## Searching crystals of three elements for a given mean nearest-neighbour distance

Calculations with PET-OMat-S+D3(BJ) in UPET, done one candidate at a time, were used to find which of 9 crystals of three elements has a mean nearest-neighbour distance of 2.32 Å, within 0.02 Å. Mean atomic mass is available for all candidates beforehand:

| candidate | mean atomic mass (u) |
|---|---|
| Sr3InN3 (P6_3/m) | 60 |
| MgSiP2 (I-42d) | 29 |
| Ga4Se3S (Pm) | 68 |
| Sr4Se3S (Pm-3m) | 77 |
| BiIO (P4/nmm) | 117 |
| TiPtGe (half-Heusler) | 105 |
| TiFe2Sn (Heusler) | 70 |
| Sc2GaN3 (P-3m1) | 34 |
| SiGeSn2 (R3m) | 85 |

The choice is guided by earlier results for crystals of three elements, where a higher mean atomic mass mostly came with a larger mean nearest-neighbour distance. The calculated mean nearest-neighbour distance of SiGeSn2, the first candidate, is 2.62 Å. That is above target. Next is Sr3InN3, with a lower mean atomic mass of 60 u. Result: 2.33 Å. This crystal meets the target within the tolerance. Total: two runs.